# Selecting from crystals of space group P2_1/m by formation energy

We look among 12 crystals of space group P2_1/m for one with a formation energy of -1.36 eV/atom, within 0.04 eV/atom. The candidates are calculated one after the other with PBEsol, using VASP. The table below lists the mean nearest-neighbour distance of each candidate, taken from earlier calculations.

```
candidate,mean nearest-neighbour distance (Å)
Li2SiSnCO7,1.606
Co2NiIr,2.456
TiTaSi4,2.498
TiNbSi4,2.496
Rb2AgAsO4,2.071
MoSO6,1.637
PtIrSi2,2.408
TiVSi4,2.465
HfTaNbN3,2.173
NiPdSi2,2.331
Ir2SiGe,2.432
LaCBrN2,1.873
```

Within crystals of space group P2_1/m, earlier calculations suggest that a larger mean nearest-neighbour distance usually comes with a higher formation energy. That tendency guides which candidate is tried next. The search begins with TiTaSi4, for which the calculation gives -0.52 eV/atom. That is too high, so the next candidate is a crystal with a smaller mean nearest-neighbour distance: Rb2AgAsO4, whose mean nearest-neighbour distance is 2.071 Å. It gives -1.37 eV/atom. That matches the target, -1.36 eV/atom, and the search ends here.